Using WC in SIESTA, we look for the pressure at which the lattice parameter a of NiPdPt2Ge4 (Pm) comes to 5.6257 Å, with a tolerance of 0.0030 Å. The calculations are possible at 0, 1.5, 3, 4.5 and 6 GPa and at no other setting.

The search starts at 6 GPa, where the result is 5.5958 Å. So far the result is too low. We know that pressure usually shortens the lattice parameters. This points to 3 GPa, which yields 5.6197 Å. The last change helps but falls short, so the next run goes further, to 1.5 GPa. It yields 5.6355 Å. The target of 5.6257 Å lies between the results for 1.5 GPa and 3 GPa, two neighbouring settings, but neither result falls within the tolerance. The closest is 3 GPa, with 5.6197 Å. A straight line between the two results reaches the target at about 2.4 GPa.

Here are all the runs described above, listed from first to last:

| pressure (GPa) | a (Å) |
|---|---|
| 6 | 5.5958 |
| 3 | 5.6197 |
| 1.5 | 5.6355 |